**A target minimum direct gap among crystals that contain tin**

Which of 10 crystals that contain tin has a minimum direct gap of 1.3 eV, within 0.1 eV? We calculated the minimum direct gap for one candidate at a time with PBEsol in Quantum ESPRESSO. For each candidate, the formation energy from earlier calculations is as follows:

```
candidate,structure,formation energy (eV/atom)
NbRhSn,half-Heusler,-0.51
Si4GeSn,Cm,0.06
Tl2Ag2SnS4,Ibam,-0.29
Ca2ZrSnO6,Pmm2,-2.74
SiGe3Sn2N8,C2/m,-0.13
Sr3Hf2SnO9,P-3m1,-3.07
HfSnO4,P-4m2,-2.60
Nb2SnO6,R3,-2.41
BaSrTiSnO6,Pmm2,-2.77
SnNF,half-Heusler,-0.81
```

For crystals that contain tin, earlier results show that a higher formation energy mostly goes with a smaller minimum direct gap. The choice of candidate follows this. The search starts with SiGe3Sn2N8, giving 0.9 eV. Since the value falls short, we chose Tl2Ag2SnS4, with a lower formation energy of -0.29 eV/atom, and obtained 1.3 eV. This is the crystal sought, so the search ends here.